# Finding the shear strain between [001] and [110] that gives SnS2 (Fd-3m) a chosen minimum direct gap

Using the unnamed code with HISS, runs at several values of the shear strain between [001] and [110] are made until the minimum direct gap of SnS2 (Fd-3m) is within 0.01 eV of 2.41 eV. Each crystal structure had first been relaxed with r2SCAN, and these calculations build on that. Runs are available only at the following settings: 0, +1.8, +3.6 and +5.4 %.

The first calculation is done at +1.8 % and comes out at 2.50 eV.
That is too high. One run does not show which way to go, so a second run follows at 0 %. It gives 2.56 eV.
Wrong direction. Switching to the other side, the run at +3.6 % gives 2.40 eV.
That is within the tolerance of the target, so the search ends after three runs in total.